# Ga3InO6 (Cm): lattice parameter a as controlled by pressure

Using PET-OMAD-S in UPET, the pressure was adjusted from run to run to bring the lattice parameter a of Ga3InO6 (Cm) to 11.046 Å, within 0.030 Å. The available settings are limited to 0, 3, 6, 9 and 12 GPa.

The search begins at 0 GPa, which yields 11.483 Å.

It is known that pressure usually shortens the lattice parameters. As the value at this point was too high, 6 GPa was chosen next and returned 11.157 Å.

From a linear estimate the target should lie at roughly 8.0 GPa. The run is made at 9 GPa, the closest available setting, and returns 11.065 Å.

This meets the target within the tolerance, and the search finished after three runs.